Here we search 11 crystals that contain sulfur for a minimum direct gap of 3.19 eV, allowing 0.07 eV. The calculations use rev-vdW-DF2 in Quantum ESPRESSO and treat one candidate at a time. The following table gives the mean nearest-neighbour distance for each candidate, as obtained in earlier calculations.

```
candidate           mean nearest-neighbour distance (Å)
AlPS4 (I222)                                       2.11
BS (R-3m)                                          1.83
WMoS4 (Cm)                                         2.41
Sc2GeSb2S7 (P-3m1)                                 2.63
AlS (R-3m)                                         2.33
SnSeS (P6_3mc)                                     2.66
Al2Ga2Se3S (P3m1)                                  2.44
Ge3PbSe3S (Pm)                                     2.56
W4TeSe5S2 (P3m1)                                   2.53
PbSnS2 (Pmc2_1)                                    2.67
MoS2 (P6_3/mmc)                                    2.41
```

Among crystals that contain sulfur, a larger mean nearest-neighbour distance has mostly gone together with a smaller minimum direct gap in earlier results. This helps us decide which candidate to try next. Our starting candidate is AlPS4. Its minimum direct gap turns out to be 2.41 eV. This is too low, so we turn to a crystal with a smaller mean nearest-neighbour distance: BS, whose mean nearest-neighbour distance is 1.83 Å. It gives 3.17 eV. With this, the target of 3.19 eV is met, and the search among the crystals ends.